Goal: an in-plane stress of −0.15 GPa (tolerance 0.03 GPa) for K4ZnBiAs (R3m), by adjusting the biaxial strain in the (10-10) plane. Method: PBE in the unnamed plane-wave code. Calculations can be carried out at -1, -0.5, +0.5 and +1 % and at no other setting.

I began with a run at +1 %, which gave 0.28 GPa. The value so far is too high. Since more stretching needs more tensile stress, I moved to −0.5 %, which gave −0.15 GPa. The result lies within the tolerance of the target, so no further runs are needed.